This entry determines, by calculations with PET-OMAD-S in UPET, the share of Ca replaced by Mg that brings the lattice parameter a of CaCN2 (R-3m) to 5.6298 Å within 0.0300 Å. The available runs are limited to the settings 0, 33.3, 66.7 and 100 %.

The search begins at 0 %, which gives 6.3424 Å. At the extreme setting used first, the value was too high. This leaves only the settings on one side to be tried. The run at 33.3 % gives 6.0992 Å. From the last two runs, a linear estimate puts the target at about 98 %. At 100 %, the nearest setting to this, the result is 5.6440 Å. The result meets the target within the tolerance, and the search stops here, after three runs.